Target: a minimum direct gap of 1.08 eV, within 0.04 eV, among 15 crystals of space group Cm that contain selenium. Candidates are run one by one with PBE+D3(BJ) in VASP 6.6.1. Earlier calculations give the following formation energy for the candidates.

| candidate | formation energy (eV/atom) |
|---|---|
| Bi3AsSe6 | -0.31 |
| Mo3Se5S | -0.73 |
| Hf4Se7S | -1.38 |
| W3MoSe3S5 | -0.81 |
| Hf2Se3S | -1.43 |
| Mo2TeSe3 | -0.57 |
| In2Sb2Te3Se3 | -0.27 |
| Ga7InSe4S4 | -0.61 |
| ZrHf2SeS5 | -1.63 |
| W3MoTe4Se4 | -0.33 |
| In6TeSe2S3 | -0.48 |
| Ga8Te3Se3S2 | -0.47 |
| GaIn5Te3Se3 | -0.37 |
| Mo2TeSeS2 | -0.72 |
| In3SbSe4S2 | -0.48 |

Among crystals of space group Cm that contain selenium, a higher formation energy has mostly gone with a smaller minimum direct gap in earlier results, and the choice follows this. Mo2TeSeS2 is run first and yields 1.24 eV. Too high. Next comes Mo2TeSe3, with a higher formation energy of -0.57 eV/atom, giving 1.07 eV. This is the crystal that was sought, and the search ends.